# Finding the biaxial strain in the (001) plane that gives SiGe3Sn2N8 (Pm) a chosen band gap

Runs in VASP with PBE are used to find the biaxial strain in the (001) plane at which the band gap of SiGe3Sn2N8 (Pm) comes to 1.057 eV, to within 0.008 eV. Runs are possible only at -1, 0, +1 and +2 %.

At +1 %, the first calculation gives 1.127 eV. The value is above the target. With only one run the direction is unclear, so 0 % is tried next, giving 1.181 eV.

A straight line through the two latest points meets the target at roughly +2.3 %. Next is +2 %, the nearest available, giving 1.054 eV. This lies close enough to the target of 1.057 eV, and the search stops after three runs.